Among 12 crystals of four elements, we look for a band gap of 2.932 eV, within 0.100 eV. The band gap of each candidate is calculated in turn, with PBE in CP2K 2026.2. Keep in mind that the structures were not relaxed with the same method: the relaxation was done with PBEsol. We do know one thing in advance: the mean atomic mass of each candidate, listed below.

```
candidate    structure  mean atomic mass (u)
ZrTiPb2O6       P4/mcc                 64.95
MgZnGa4O8        F-43m                 35.47
Li2TaAsO6          R-3                 36.57
TiSi2SnO8         P3m1                 29.23
SrGaCO2         P4/mmm                 40.27
Sr2MgIn3Ag2       I4mm                 94.97
ZrTiV2N4          Pmm2                 37.13
Y2ScInN4           R3m                 49.20
Sr2NbSbO6         Amm2                 48.59
HfTiNi2Sn2       P-4m2                 96.86
Cs3RbPd2C4          Cm                 74.51
BaSr2Ru3O9      P4/mmm                 50.65
```

We can use what is known about crystals of four elements. In earlier results, those with a higher mean atomic mass mostly had a smaller band gap, and we choose the next candidate accordingly.

1. We begin with TiSi2SnO8, which gives 3.494 eV.
2. Since we are above the target, we move to a higher mean atomic mass. The candidate is SrGaCO2 (40.27 u), and it gives 0.000 eV.
3. A linear estimate from the last two results points to a mean atomic mass near 31.01 u. The closest remaining candidate is MgZnGa4O8 (35.47 u), which gives 2.868 eV.

This crystal meets the target of 2.932 eV within the tolerance, so it is the one we were looking for. The search took three runs.